The search covers 10 crystals that contain hafnium, looking for a Debye temperature of 358 K within 10 K, and each candidate is calculated individually with SevenNet-l3i5 in SevenNet 0.13.0.

Below are the candidates together with their mean atomic mass, which is known already.

```
candidate           mean atomic mass (u)
HfTiTaN3 (P3m1)                     74.9
Hf7TiC5 (Cm)                       104.4
Hf4V2C3N3 (Pm)                      74.5
Zr4HfN5 (R-3m)                      61.3
RbLaHf2S6 (P4/mmm)                  77.4
Cs2HfI3Br3 (R3m)                   118.3
LiHf2BiO6 (R3)                      66.9
Hf2TiC3 (Immm)                      73.5
BaSrHf2O6 (Fm-3m)                   67.8
HfTi2WSi4 (Pmm2)                    71.3
```

For crystals that contain hafnium, earlier results show that the Debye temperature is mostly lower where the mean atomic mass is higher, so the search follows that trend. For the first candidate, Hf2TiC3, the calculated Debye temperature is 600 K. That is too high, so the next candidate should have a mean atomic mass that is higher: Hf7TiC5, with 104.4 u. It gives 362 K. This is the crystal we were looking for, so the search stops here.